We want the pressure at which AlGaB2N4 (R3m) has a volume per atom of 8.119 Å³. A tolerance of 0.010 Å³ is allowed. The runs use r2SCAN in VASP. Runs are possible only at 0, 3, 6 and 9 GPa.

Starting at 0 GPa gives 8.396 Å³. So far the value is too high. Physics helps here: pressure lowers the volume per atom. The next run therefore uses 3 GPa and gives 8.300 Å³.

Draw a straight line through the last two points. It hits the target near 8.7 GPa. The next run is at 9 GPa and gives 8.123 Å³. This is within the tolerance. The search ends after three runs.